Finding the strain along a shortest lattice vector under uniaxial stress that gives W2MoS6 (single layer) a set minimum direct gap

At which strain along a shortest lattice vector under uniaxial stress does the minimum direct gap of W2MoS6 (single layer) come to 1.73 eV? We accept results within 0.01 eV. The calculations use PBEsol in GPAW 26.7.0. Only the following settings are possible for the runs: 0, +1.2, +2.4 and +4.8 %.

We begin with a run at 0 %. It gives 1.85 eV. The search started at one end of the range, and the result was too high. That leaves only the settings on one side. I chose +2.4 % for the next run. The result was 1.73 eV. So the target of 1.73 eV is met within the tolerance. It took two runs.